We want to find the strain along [0001] under uniaxial stress that brings the mean nearest-neighbour distance of AlCuO2 (R-3m) to 1.902 Å, with a tolerance of 0.003 Å, using HSE06 calculations in VASP. We are restricted to the settings -2, -1, 0, +1 and +2 %, and no other runs can be performed.

The first run, at 0 %, gives 1.875 Å. At this stage the value is too low. It is known that stretching a crystal usually moves its atoms apart, and so the setting +1 % should bring the value closer to the target. The run gives 1.889 Å. A straight line through the last two runs reaches the target at about +1.9 %. The nearest available setting is +2 %, and it gives 1.903 Å. That is close enough to 1.902 Å to meet the tolerance, and the search is therefore finished.